The aim is a minimum direct gap of 3.314 eV for GeO2 (rutile), within 0.030 eV, and the biaxial strain in the (100) plane needed for it is determined by calculation (HSE06, VASP 6.6.1). The structures used here had been relaxed beforehand with r2SCAN. Only the settings -1, 0, +1 and +2 % are available for the runs.

A first run was made at 0 %, giving 3.654 eV. This value is too high, and from a single run the direction of the correction cannot be told, so a second run was made at +1 %. It gave 3.470 eV. Drawing a straight line through the last two results gives about +1.8 % for the target. At +2 %, the nearest setting available, 3.298 eV was found. The tolerance is met, so the search is ended here.